The volume per atom of WMo3O12 (Pm) should come to 12.714 Å³, within 0.009 Å³. The question is which biaxial strain in the (001) plane achieves this. Runs with rev-vdW-DF2 in VASP 6.6.1 are used to find out. The search is limited to -1, 0, +1 and +2 %. Runs cannot be made at any other setting.

First run: at 0 %, the value is 12.748 Å³. So far the result is too high. Since stretching a crystal usually gives it more volume, the search moves to −1 %. That run gives 12.711 Å³. The target is met. The search ends here, after two runs.